On locating a prescribed minimum direct gap among crystals that contain oxygen

A minimum direct gap of 2.6 eV, within 0.1 eV, is to be found among 12 crystals that contain oxygen. Calculations with G0W0@PBE in VASP are carried out for one candidate at a time. The geometries had been obtained in advance by relaxation with PBEsol.

Values of the mean atomic mass, known beforehand for every candidate, are collected in the following table.

| candidate | mean atomic mass (u) |
|---|---|
| SrZrTiPbO6 (P4mm) | 53 |
| Ba2ScTaO6 (P4/mmm) | 60 |
| BaTi2SnO6 (Amm2) | 45 |
| InBO3 (R-3c) | 35 |
| HfTi3O8 (Cm) | 38 |
| NaLi2CuO2 (I4mm) | 22 |
| Ti2GeO6 (C222) | 29 |
| CaZrAl2O6 (P4/mmm) | 28 |
| SiGe3O8 (Immm) | 31 |
| KTa2AgO6 (R32) | 60 |
| LaAlO3 (P-6m2) | 43 |
| KCNO (R3m) | 20 |

Earlier results for crystals that contain oxygen show that those with a higher mean atomic mass mostly have a smaller minimum direct gap. This is used to guide the choice of candidates.

A value of 4.4 eV results for NaLi2CuO2, the first candidate. A crystal with a higher mean atomic mass is needed because the last value is too high. The choice falls on HfTi3O8 (mean atomic mass 38 u), which gives 4.8 eV. For HfTi3O8, the result departs from the target instead of approaching it. The mean atomic mass therefore cannot be the sole guide, and the search goes on. Since the value exceeds the target, a candidate with a higher mean atomic mass is chosen, namely Ba2ScTaO6 (60 u). The calculation yields 2.6 eV. The target of 2.6 eV is met within the tolerance, and the search among the crystals ends here.